For Ga3AlN4 (P3m1), the aim is a volume per atom of 11.448 Å³, within 0.010 Å³. The question is what strain along [0001] under uniaxial stress gets there, and PBE calculations in VASP 6.6.1 answer it. Not every setting is open to calculation. Runs can be carried out at -2.25, -1.5, -0.75 and 0 % only.

The first run, at −1.5 %, gives 11.374 Å³. It is well established that stretching a crystal usually gives it more volume. Given that the current value is too low, −0.75 % is the natural next choice, and it yields 11.427 Å³.

Closer, but not close enough. Pushing on to 0 % gives 11.481 Å³. No available setting hits the target. Between the neighbouring settings −0.75 % and 0 %, the results bracket 11.448 Å³ without either being close enough. Of the pair, −0.75 % comes nearest, at 11.427 Å³. Drawing a straight line between the two results suggests the target would be met at about −0.46 %.

Here are all of those runs side by side, in the order in which they were carried out.

```
strain (%),volume per atom (Å³)
-1.5,11.374
-0.75,11.427
0,11.481
```